Searching crystals of space group I4mm for a chosen formation energy

There are 10 crystals of space group I4mm to choose from. We want one whose formation energy is -1.24 eV/atom, to within 0.04 eV/atom. The formation energy is calculated for each candidate in turn, with VASP at the HSE06 level. For all candidates, the mean atomic mass is known in advance:

```
candidate,mean atomic mass (u)
Ba2Ca2BiPS,90
Cs2NiBrCl5,65
Ba4BiPO,115
Ti2SnPbO6,52
Ba2Ca2BiSbS,103
Ba4BiPSe,124
Ba4BiPS,117
W3MoO12,52
Ba2Ca2BiAsS,96
Ca2Pb2BiSbS,122
```

The choice is guided by earlier results for crystals of space group I4mm. They show that a higher mean atomic mass mostly comes with a higher formation energy.

The first candidate is Ca2Pb2BiSbS. Its formation energy comes out as -0.70 eV/atom.

This is too high. So we pick a crystal with a lower mean atomic mass: Ba2Ca2BiPS, at 90 u. It gives -1.39 eV/atom.

A straight line through the last two results puts the target at a mean atomic mass of about 97 u. Of the remaining candidates, Ba2Ca2BiAsS comes nearest (96 u). It gives -1.46 eV/atom.

With Ba2Ca2BiAsS, the value moved away from the target. This shows that the mean atomic mass is only a rough guide. Since the value is too low, we look for a higher mean atomic mass. Ba4BiPO has 115 u. It gives -1.60 eV/atom.

Against expectation, Ba4BiPO lands further from the target. Other factors besides the mean atomic mass play a role. Since the value is too low, we look for a higher mean atomic mass. Ba4BiPS has 117 u. It gives -1.26 eV/atom.

The result is close enough to the target. So this crystal is the one we wanted.